Aim: find which of 13 sheets that contain gallium reaches a band gap of 2.01 eV, give or take 0.08 eV. Method PBEsol, program VASP, one crystal at a time.

Table of mean nearest-neighbour distance for the candidates, taken from earlier calculations:

```
candidate       mean nearest-neighbour distance (Å)
GaTlSe2                                        2.58
AlGaIn4Se6                                     2.53
GaCuTeSe                                       2.42
GaSbTe2Se                                      2.79
Al3GaIn4Se2S6                                  2.36
GaSbSe2S                                       2.61
GaAuTeSe                                       2.52
GaTlTeSe                                       2.64
GaAgTeSe                                       2.54
Al3GaIn2Te2Se4                                 2.53
Al2GaIn3S6                                     2.41
AlGa3In4Se2S6                                  2.37
GaSbTe3                                        2.87
```

In earlier results for sheets that contain gallium, mean nearest-neighbour distances and band gaps mostly move in opposite directions, a larger mean nearest-neighbour distance with a smaller band gap. That guides which candidate I try.

I begin with Al3GaIn2Te2Se4 and get 1.88 eV. Too low. I switch to a smaller mean nearest-neighbour distance, choosing GaAuTeSe at 2.52 Å: 0.00 eV. GaAuTeSe does not follow the guide: its result is further off. So mean nearest-neighbour distance is not the only thing that matters, and I continue. Since the value is too low, I pick Al3GaIn4Se2S6, whose mean nearest-neighbour distance is smaller at 2.36 Å. Result: 2.16 eV. Linear estimate: a mean nearest-neighbour distance of about 2.37 Å. Among the remaining crystals AlGa3In4Se2S6 comes closest at 2.37 Å. It gives 2.05 eV. This is the crystal sought. Search finished after four runs.